Aim of this series: the share of Pt replaced by Li giving AgAu2Pt3 (C2) a lattice parameter c of 4.859 Å within 0.001 Å, found from runs with r2SCAN in the unnamed plane-wave code. Runs were possible only at 0, 5.56, 8.33 and 16.67 %.

A first calculation at 5.56 % gave 4.872 Å. Too high. With only one point the direction was not known, so a second run followed at 0 %, giving 4.859 Å. The search ended here, since the result was inside the tolerance. Total: two runs.